The question is at which strain along [001] under uniaxial stress the transverse strain of LiCl (rock salt) reaches 0.27 %, within 0.05 %, and PET-OMat-S calculations in UPET are used to find it. We can run the calculation at -1.6, -0.8, +0.8 and +1.6 % and at no other setting.

At +1.6 %, the first result is -0.46 %. Because a crystal that is stretched in one direction usually shrinks across it, a result that is too low points toward +0.8 %. Running that setting gives -0.23 %. Drawing a straight line through the two most recent points puts the target near -0.94 %, so the next run is at -0.8 %, the closest setting available, and it yields 0.26 %. This is close enough to the target of 0.27 %, and the search ends after three runs.